Which of 14 crystals of space group R-3 has a band gap of 5.35 eV, within 0.20 eV? We calculate the band gap with PBE0 in VASP, one candidate at a time. The structures were not relaxed with the method used for these calculations. They come from an earlier relaxation with PBE.

The following table lists the candidates together with their known mean atomic mass.

```
candidate  mean atomic mass (u)
Na6CuAgO4                  31.1
La2AlGaO6                  47.1
TaAg2SbO6                  61.4
BaTiO3                     46.6
SiSn3O8                    42.7
LiNbO3                     29.6
MgTiO3                     24.0
Hf3SiO8                    57.6
AlGaF6                     26.3
Li8ZrO6                    16.2
MgSnO3                     38.2
MgGeO3                     29.0
CsBiF6                     57.0
KAsF6                      28.5
```

The choice is guided by earlier results for crystals of space group R-3, in which a higher mean atomic mass mostly goes with a smaller band gap. The first candidate is BaTiO3, and its band gap comes out as 5.91 eV. Because the last result is too high, the next choice is La2AlGaO6, a crystal with a higher mean atomic mass (47.1 u). It gives 6.73 eV. The result for La2AlGaO6 moved away from the target, against the rule of thumb, so the mean atomic mass is not the only factor. We continue the search. Because the last result is too high, the next choice is TaAg2SbO6, a crystal with a higher mean atomic mass (61.4 u). It gives 4.05 eV. We next take CsBiF6, whose mean atomic mass of 57.0 u is closest to the linear estimate of 54.5 u from the last two results. It gives 5.72 eV. A linear estimate from the last two results places the target near a mean atomic mass of 58.0 u. The nearest remaining candidate is Hf3SiO8 (57.6 u), which yields 5.47 eV. That is within the tolerance, so the search ends with this crystal.